### The biaxial strain in the (0001) plane at which WS2 (P6_3/mmc) reaches a target minimum direct gap

We want to find the biaxial strain in the (0001) plane at which the minimum direct gap of WS2 (P6_3/mmc) reaches 1.54 eV, within 0.03 eV. To answer this, we run calculations with optB88-vdW in SIESTA. The calculations are possible at -1.5, 0, +1.5 and +3 % and at no other setting.

We begin with a run at 0 %, which gives 1.73 eV.

This is too high, and one run does not show which way to move, so we make a second run at +1.5 %. It gives 1.55 eV.

The result falls within the tolerance, so no further run is needed.